### Formation energy across crystals that contain hafnium: a targeted search

Among 9 crystals that contain hafnium, one is sought whose formation energy lies within 0.10 eV/atom of -3.42 eV/atom. Each candidate is calculated in turn with r2SCAN in VASP 6.6.1.

The candidates and their mean nearest-neighbour distance, as obtained in earlier calculations, are set out below.

```
candidate,mean nearest-neighbour distance (Å)
HfSi3Se8 (C2/m),2.45
MgSc2HfO6 (P-3m1),2.03
Sc4ZrHfO10 (Amm2),2.04
HfTi2VO8 (Cm),1.86
HfPbSO2 (P4/mmm),2.32
MgHf2Nb (Pmm2),3.01
ZrHfTi6O16 (Pmmm),1.97
HfTi4NbC6 (P3m1),2.20
CaZrHfPbO6 (F-43m),2.22
```

For crystals that contain hafnium, previous results show that the formation energy is mostly higher where the mean nearest-neighbour distance is larger. The next candidate is chosen with this in mind.

First to be calculated is HfSi3Se8, with -0.41 eV/atom.

Too high. Moving to a smaller mean nearest-neighbour distance, the search takes ZrHfTi6O16, whose mean nearest-neighbour distance is 1.97 Å, and obtains -3.45 eV/atom.

This is the crystal that was sought, and the search ends.